How the mean nearest-neighbour distance of Sc (hcp) responds to biaxial strain in the (10-10) plane

At which biaxial strain in the (10-10) plane does Sc (hcp) have a mean nearest-neighbour distance of 3.244 Å, to within 0.002 Å? We address this with r2SCAN calculations in the unnamed code. Runs were possible only at the settings 0, +0.75, +1.5 and +2.25 %.

Run one is at 0 %, with a result of 3.230 Å. The result so far is too low. It is known that stretching a crystal usually moves its atoms apart. The next run therefore uses +1.5 %. It gives 3.260 Å. Fitting a straight line to the last two runs points to about +0.70 %. We take +0.75 % as the nearest option. The result is 3.245 Å. This value meets the target of 3.244 Å within the tolerance. The search is complete.